Which of these 8 sheets that contain oxygen comes to an ionisation energy of 6.34 eV within 0.10 eV? Candidates are taken one at a time, with PBE calculations in CP2K 2026.2. These runs used structures relaxed previously with PBE+D3(BJ). Earlier calculations give the following values of band gap for the candidates.

| candidate | form | band gap (eV) |
|---|---|---|
| TaVO5 | single layer | 1.91 |
| WMoO4 | 5 layers | 0.84 |
| CdMoTeO6 | single layer | 3.29 |
| Nb2O5 | single layer | 2.83 |
| WO2 | single layer | 1.41 |
| NbIBrO | 2 layers | 0.75 |
| Ta2Mo2O11 | 2 layers | 2.66 |
| PtO2 | parallel, O over O | 1.52 |

For sheets that contain oxygen, earlier data show a higher ionisation energy mostly accompanying a larger band gap. That trend informs which candidate comes next.

A first run on NbIBrO returns an ionisation energy of 5.55 eV.

That is too low, so a crystal with a larger band gap is next: PtO2, whose band gap is 1.52 eV. It gives 6.89 eV.

A straight line through the last two results puts the target at a band gap of about 1.20 eV. Of those left, WO2 (1.41 eV) is nearest, and it gives 6.74 eV.

That is too high, so a crystal with a smaller band gap is next: WMoO4, whose band gap is 0.84 eV. It gives 6.33 eV.

This crystal meets the target of 6.34 eV, so no further candidates need checking.